A search was made for the biaxial strain in the (100) plane at which the band gap of ZrHfO4 (Pc) equals 3.67 eV to within 0.01 eV, using PBEsol as implemented in SIESTA. Calculations are available only at -2, -1, 0, +1 and +2 %, so the search is confined to these settings.

A first run at -2 % produces 3.78 eV. With the first run placed at one end of the range of settings and its result too high, the remaining candidates all lay on one side, and the following run, at -1 %, gave 3.73 eV. Drawing a straight line through the last two points suggests a setting of about +0.2 %. The calculation at 0 %, the nearest possible value, gives 3.67 eV. This lies within the tolerance, and the search ended there.